**Finding a match for a given density in crystals with the antifluorite structure**

Which of these 12 crystals with the antifluorite structure has a density of 4.83 g/cm³, within 0.50 g/cm³? We calculate the density one candidate at a time, using PBE in VASP. The mean atomic mass of each candidate is already known:

```
candidate  mean atomic mass (u)
Mg2Hf                      75.7
Pt2Ir                     194.1
Mg2Si                      25.6
In2Pt                     141.6
Ca2P                       37.0
Mg2Ge                      40.4
Mg2C                       20.2
Ta2H                      121.0
Mg2H                       16.5
Ti2Os                      95.3
Rb2Hg                     123.8
Na2Hg                      82.2
```

Earlier results on crystals with the antifluorite structure are used here. In that group, the density is mostly higher where the mean atomic mass is higher.

We start with Mg2C. Result: 2.48 g/cm³.

Too low, so we look for a higher mean atomic mass. Mg2Ge has 40.4 u. It gives 3.05 g/cm³.

A linear estimate puts the target at about 103.5 u in mean atomic mass. The nearest candidate left is Ti2Os, with 95.3 u. Result: 8.60 g/cm³.

Linear estimate from the last two results: mean atomic mass near 58.0 u. Closest remaining candidate: Mg2Hf, at 75.7 u. Result: 4.51 g/cm³.

The target was 4.83 g/cm³. This crystal meets it, so the search stops.